HgF2 (fluorite): setting volume per atom by pressure

This search looks for the pressure at which the volume per atom of HgF2 (fluorite) comes to 13.986 Å³, to within 0.040 Å³. r2SCAN calculations, run in VASP 6.6.1. The grid of settings is fixed at 0, 1.5, 3 and 6 GPa, so every run has to use one of these.

The first calculation, at 0 GPa, returns 14.345 Å³.

Current result: too high. Because pressure lowers the volume per atom, 3 GPa is the setting to try next. The run gives 13.968 Å³.

This result is close enough to 13.986 Å³, and the search ends.

Interpolated setting for exactly 13.986 Å³: about 2.86 GPa.